The pressure at which CsKGe2Cl6 (P4/mmm) reaches the lattice parameter c I was after

For CsKGe2Cl6 (P4/mmm), I searched for the pressure that sets its lattice parameter c to 9.986 Å, within 0.040 Å, using PBEsol in GPAW 26.7.0. Only the following settings could be computed: 0, 1.5, 3 and 6 GPa.

I started at 0 GPa and got 10.350 Å.

So far the value was too high. It is well established that pressure usually shortens the lattice parameters, so the next setting to try was 1.5 GPa, and it gave 10.200 Å.

Fitting a straight line to the last two runs points to about 3.6 GPa. The nearest setting, 3 GPa, gives 10.072 Å.

That step went the right way but not far enough, so I went further, to 6 GPa. It gives 9.867 Å.

So the target of 9.986 Å cannot be hit with the settings on offer. It lies between the results for the neighbours 3 GPa and 6 GPa, neither within the tolerance. The best of the two is 3 GPa, with 10.072 Å. If the value changed in a straight line between them, it would reach the target at about 4.3 GPa.